# Finding the pressure that gives In6GeS (P-6m2) a chosen volume per atom

Which pressure gives In6GeS (P-6m2) a volume per atom of 30.31 Å³, within 0.10 Å³? Runs with PBE in VASP settle it. Runs are possible only at the following settings: 0, 0.5, 1, 1.5 and 2 GPa.

Starting at 0 GPa gives 31.88 Å³. The current value is too high. It is known that pressure lowers the volume per atom. This points to 1 GPa, and the run there gives 30.77 Å³. A linear estimate from the last two runs puts the target near 1.41 GPa. The closest setting, 1.5 GPa, gives 30.29 Å³. The result lies within the tolerance, so no further run is needed.

The table below lists all runs in the order they were made.

```
pressure (GPa)	volume per atom (Å³)
0	31.88
1	30.77
1.5	30.29
```